Using SIESTA 5.4.2 with PBEsol, the volume per atom is calculated for candidates from 11 crystals of space group R-3m, one at a time, until one reaches 17.2 Å³ within 0.3 Å³. The search is guided by the mean atomic mass, which is already known for all candidates:

| candidate | mean atomic mass (u) |
|---|---|
| HgCN2 | 60.2 |
| Li4ZnP2 | 22.2 |
| LuYAu6 | 180.7 |
| Ag2BrCl | 82.8 |
| YGaN2 | 46.7 |
| InAg | 111.3 |
| LiInSe2 | 69.9 |
| GeSb2Te4 | 118.1 |
| LuYCu6 | 80.6 |
| LuYAg6 | 113.9 |
| Mg6ZnS7 | 31.1 |

For crystals of space group R-3m, previous results indicate that the volume per atom is mostly larger where the mean atomic mass is higher, and the search makes use of this.

A first calculation, for InAg, returns 20.1 Å³.

This is too high, so a crystal with a lower mean atomic mass comes next: Ag2BrCl, whose mean atomic mass is 82.8 u. It gives 21.7 Å³.

The result for Ag2BrCl moved away from the target, against the rule of thumb, so the mean atomic mass is evidently not the only factor. The search continues. Since the result is above the target, Mg6ZnS7 is chosen next for its lower mean atomic mass of 31.1 u. Its result is 17.4 Å³.

This meets the target of 17.2 Å³ to within tolerance, and the search among the crystals ends.